A target longitudinal speed of sound sought within crystals of space group P3m1

Which of 15 crystals of space group P3m1 has a longitudinal speed of sound of 4.28 km/s, to within 0.10 km/s? Candidates are calculated one after another with MACE-MPA-0 in MACE.

The values of the mean atomic mass, known beforehand for all candidates, are given in the table below.

| candidate | mean atomic mass (u) |
|---|---|
| TiTaCo | 95.9 |
| GaInN2 | 53.1 |
| TiAl2Mo3C2 | 51.7 |
| MgSnN2 | 42.8 |
| LaYSe3 | 92.9 |
| CoNiRuSi6 | 43.0 |
| FeCo2Ni | 58.1 |
| AlNiRu | 62.2 |
| Cu3Au3Sn5Sb | 124.7 |
| Al3AsP2 | 36.3 |
| Si3Sn | 50.7 |
| Zn2HgSeS2 | 79.1 |
| TaNbMo | 123.3 |
| CoCuSbAs | 79.8 |
| Hf2Mo2CN3 | 75.4 |

For crystals of space group P3m1, previous results show a tendency for the longitudinal speed of sound to be lower where the mean atomic mass is higher. This is used to guide the search.

For the first candidate, CoNiRuSi6, the calculation yields 6.41 km/s. That is too high, so the next candidate has a higher mean atomic mass: LaYSe3, at 92.9 u. It gives 3.62 km/s. Linear estimation from the two latest results points to a mean atomic mass near 81.1 u. The remaining candidate closest to this is CoCuSbAs (79.8 u), for which the result is 4.29 km/s. The result is within the tolerance, and the search ends with this crystal.